Question: at which biaxial strain in the (001) plane does the volume per atom of HfTiPb2O6 (Fm-3m) reach 13.178 Å³, within 0.020 Å³? We answer it with calculations using PBEsol in VASP 6.6.1. The available settings are 0, +0.75, +1.5 and +2.25 %. There are no runs at any other setting.

At 0 %, the result is 12.906 Å³. Current value: too low. The physics says that stretching a crystal usually gives it more volume, so the next setting is +0.75 %, and it yields 13.036 Å³. Draw a straight line through the last two points: it hits the target near +1.57 %. We take +1.5 %, the closest setting, and get 13.169 Å³. That meets the target of 13.178 Å³ within the tolerance, which ends the search.

The table below repeats each run from the text above, in chronological order.

| strain (%) | volume per atom (Å³) |
|---|---|
| 0 | 12.906 |
| 0.75 | 13.036 |
| 1.5 | 13.169 |